To find which of 12 crystals that contain magnesium has a Debye temperature within 10 K of 293 K, I calculated the candidates in turn with PET-MAD-S 1.6, using UPET 0.3.1. For each candidate, the mean nearest-neighbour distance is known from calculations done before:

| candidate | structure | mean nearest-neighbour distance (Å) |
|---|---|---|
| Mg4Bi2O9 | P-3c1 | 2.0579 |
| K2Mg2SbP | P4mm | 2.9941 |
| Mg3SbAs | P2/m | 2.7325 |
| Mg2Zn3SeS4 | R3m | 2.3676 |
| MgZnSe2 | Pmc2_1 | 2.4867 |
| Mg3CdSeS3 | Pmm2 | 2.4815 |
| MgZn2SeS2 | I-4m2 | 2.3870 |
| Cs2Mg2SbP | P4mm | 3.0742 |
| Mg3GaAs | Pm-3m | 2.7013 |
| MgIn2SnAs4 | P1 | 2.6148 |
| Mg4TeSeS2 | Pm | 2.5122 |
| MgZn3Si4N8 | P1 | 1.8151 |

Earlier results for crystals that contain magnesium show that those with a larger mean nearest-neighbour distance mostly have a lower Debye temperature, so I used that to guide my choice.

The first crystal I calculated was Cs2Mg2SbP, which gave 208 K.

That was too low. I tried K2Mg2SbP next, with a mean nearest-neighbour distance of 2.9941 Å, which is smaller, and found 293 K.

That makes this the crystal I was after, matching 293 K closely enough.